Question: which of 15 crystals of four elements has a formation energy of -0.554 eV/atom, within 0.090 eV/atom? The formation energy is calculated with r2SCAN in VASP 6.6.1, one candidate at a time. Earlier calculations give the mean nearest-neighbour distance of each candidate:

| candidate | structure | mean nearest-neighbour distance (Å) |
|---|---|---|
| Ca2HgB2O6 | R-3m | 1.6660 |
| Si2GeSnO8 | Pmmm | 1.8378 |
| KIn3P2Te2 | P-4m2 | 2.7350 |
| BaTi2SnO7 | Imma | 2.0231 |
| MgHg2PbTe4 | R3m | 2.8677 |
| Ti4AlGeC2 | P-6m2 | 2.2877 |
| Sr2TiPbO6 | Fm-3m | 2.1503 |
| AlInSbAs | Pm | 2.5848 |
| Mg2Zn2Te3S | Pmm2 | 2.5488 |
| KNaAl2Te4 | I422 | 2.8514 |
| AlGa6P4N3 | R3m | 2.1021 |
| Hf2Ni8AsP3 | Amm2 | 2.2923 |
| K2TaAgS4 | Fddd | 2.5883 |
| Ti3VW2N6 | Amm2 | 2.1080 |
| TaRuPb2O6 | P4/mmm | 2.1276 |

Since earlier results for crystals of four elements mostly pair a larger mean nearest-neighbour distance with a higher formation energy, the search is guided by the mean nearest-neighbour distance.

The search starts with Hf2Ni8AsP3, which gives -0.736 eV/atom.

Too low, so next a crystal with a larger mean nearest-neighbour distance: Mg2Zn2Te3S, at 2.5488 Å. It gives -0.885 eV/atom.

Mg2Zn2Te3S does not follow the guide, as its result moved away from the target. So more than mean nearest-neighbour distance matters, and the search continues. To raise the result, the next crystal has a larger mean nearest-neighbour distance: KIn3P2Te2, 2.7350 Å, giving -0.537 eV/atom.

That is the crystal we were looking for, found after three runs.